In this exercise we ask at which share of Al replaced by Sc the band gap of InAlN2 (P3m1) reaches 0.88 eV, within 0.03 eV. We answer the question with WC calculations in Quantum ESPRESSO. All calculations start from structures that were relaxed with PBEsol in a previous step. The calculations in this exercise can only be run at the following settings: 0, 33.3, 66.7 and 100 %.

We begin with a run at 66.7 %, which gives 1.37 eV. The value lies above the target. Since one run does not show the direction, we try 33.3 % next, which gives 1.23 eV. Since the last step helped but fell short, we take a further step to 0 %. The result is 0.87 eV. This result is within the tolerance, which completes the search. For an exact value of 0.88 eV, interpolation between the runs gives a setting of about 0.9 %.

The runs discussed so far are summarised below, in the sequence in which they were performed.

| share replaced (%) | band gap (eV) |
|---|---|
| 66.7 | 1.37 |
| 33.3 | 1.23 |
| 0 | 0.87 |